### Progress on finding a wanted minimum direct gap among crystals that contain germanium

We calculate the minimum direct gap of 13 crystals that contain germanium one by one with G0W0@r2SCAN in VASP 6.6.1 until one reaches 2.914 eV within 0.200 eV. Before these calculations, r2SCAN relaxes all crystal structures. Below, we list the mean atomic mass of each candidate, available before the search.

| candidate | mean atomic mass (u) |
|---|---|
| HfGeO4 (Cmmm) | 52.5 |
| GeSn3O8 (Pmmm) | 46.4 |
| TiSi2GeO8 (Pm) | 25.4 |
| Ti3GeO8 (Pmmm) | 28.7 |
| HfSi2GeO8 (Pm) | 36.3 |
| Ge4PbO9 (C2) | 45.8 |
| BeGeAs2 (I-42d) | 57.9 |
| GeO2 (P3_121) | 34.9 |
| Si2GeSnO8 (Pm) | 31.3 |
| Hf2GeN4 (P-3m1) | 69.4 |
| Ag4SiGeS6 (P1) | 60.4 |
| Li4SiGeS6 (P1) | 26.7 |
| Si4Ge (C2/m) | 37.0 |

For crystals that contain germanium, earlier results show that the minimum direct gap mostly falls as the mean atomic mass rises, with a higher mean atomic mass giving a smaller minimum direct gap. This steers the search.

The first candidate is Si2GeSnO8, and its minimum direct gap comes out at 4.971 eV.

To bring the value down, we take GeSn3O8, a crystal with a higher mean atomic mass of 46.4 u. The result is 2.890 eV.

The result identifies this crystal as the one sought, which completes the search.